We search among 11 crystals that contain carbon for one with a minimum direct gap of 4.465 eV. A difference of 0.100 eV is allowed. Each candidate is calculated in turn with WC in SIESTA 5.4.2. The crystal structures were relaxed beforehand with PBE.

The mean atomic mass is already known for every candidate. The table lists it.

<table>
<tr><th>candidate</th><th>structure</th><th>mean atomic mass (u)</th></tr>
<tr><td>TiSi4C5</td><td>R3m</td><td>22</td></tr>
<tr><td>ScZnAlC2</td><td>P-4m2</td><td>32</td></tr>
<tr><td>SnC</td><td>zinc blende</td><td>65</td></tr>
<tr><td>Si4SnC5</td><td>R3m</td><td>29</td></tr>
<tr><td>MgCdC2O6</td><td>R-3</td><td>26</td></tr>
<tr><td>Si4PbC5</td><td>R3m</td><td>38</td></tr>
<tr><td>Si4GeC5</td><td>R3m</td><td>25</td></tr>
<tr><td>KCaCO3F</td><td>P-6m2</td><td>23</td></tr>
<tr><td>CaBe2CS</td><td>P3m1</td><td>20</td></tr>
<tr><td>SiC</td><td>zinc blende</td><td>20</td></tr>
<tr><td>Si2SnC3</td><td>Cm</td><td>35</td></tr>
</table>

For crystals that contain carbon, earlier results link mean atomic mass and minimum direct gap. Where the mean atomic mass is higher, the minimum direct gap is mostly smaller. This helps us pick candidates.

First we calculate Si4SnC5. Its minimum direct gap is 2.559 eV. This lies below the target. So we move to a lower mean atomic mass. SiC has 20 u and gives 4.459 eV. The result is close enough to 4.465 eV, and the search stops here.